**Search of crystals of space group Imm2 for a set value of minimum direct gap**

The aim is to find which of 11 crystals of space group Imm2 has a minimum direct gap of 1.191 eV, to within 0.040 eV. The minimum direct gap is calculated with optB88-vdW in CP2K, one candidate at a time.

Values of the formation energy for all candidates, obtained in earlier calculations, are collected in the table below.

```
candidate    formation energy (eV/atom)
W2TeSe3                           -0.38
TaReMo2S8                         -1.13
Si2Ge3Sn                           0.06
WMo3S8                            -1.07
AlB3N4                            -1.04
InB3N4                            -0.19
WMo3Te8                           -0.14
YScInN3                           -1.31
YScAlN3                           -1.70
Ge3SnSe2S2                        -0.39
Sc2GeTe2Se2                       -1.03
```

For crystals of space group Imm2, previous results indicate that the formation energy and the minimum direct gap tend to move in opposite directions, a higher formation energy mostly accompanying a smaller minimum direct gap. The next candidate is chosen with this in mind.

Beginning with Ge3SnSe2S2, the result is 0.612 eV. Too low, so the search moves to a lower formation energy. Sc2GeTe2Se2, at -1.03 eV/atom, yields 0.431 eV. The result for Sc2GeTe2Se2 moved away from the target, against the rule of thumb, so formation energy is not all that counts. The search continues. Since the result falls short of the target, YScAlN3 is chosen next for its lower formation energy of -1.70 eV/atom. Its value is 1.214 eV. Being within the tolerance, this crystal satisfies the search, and no further candidates are examined.